# Finding the strain along [110] under uniaxial stress that gives LiLaV2O7 (I-4m2) a chosen minimum direct gap

For LiLaV2O7 (I-4m2), the minimum direct gap is to be brought to 0.848 eV within 0.006 eV by choosing the strain along [110] under uniaxial stress. Runs use r2SCAN in Quantum ESPRESSO. No setting other than 0, +1, +2 and +3 % can be run.

First run at 0 %: the result is 0.891 eV. +2 % comes next and gives 0.830 eV. The opening run, made at the end of the range, came out too high, which left only one direction to search.

Drawing a straight line through the last two results puts the target near +1.4 %. At +1 %, the nearest available, the value is 0.859 eV. The results for +1 % and +2 % lie on either side of 0.848 eV. These are adjacent settings, so there is nothing left to try, and neither is within the tolerance. Of the two, +1 % comes closer with 0.859 eV. Interpolating linearly gives about +1.4 % for the target.